We look for the biaxial strain in the (001) plane that gives K2PtBr4 (P4/mmm) a mean nearest-neighbour distance of 2.7135 Å, to within 0.0010 Å. Each run is an r2SCAN calculation in GPAW. Only a limited set of settings is available. It consists of -2, -1, 0, +1 and +2 %.

First try: 0 %. This gives 2.7238 Å.

We know that stretching a crystal usually moves its atoms apart. The current value is too high. This points to -2 % as the next setting. The result is 2.7132 Å.

This is within the tolerance. The search ends.

Between the runs, an interpolation puts exactly 2.7135 Å at about -1.94 %.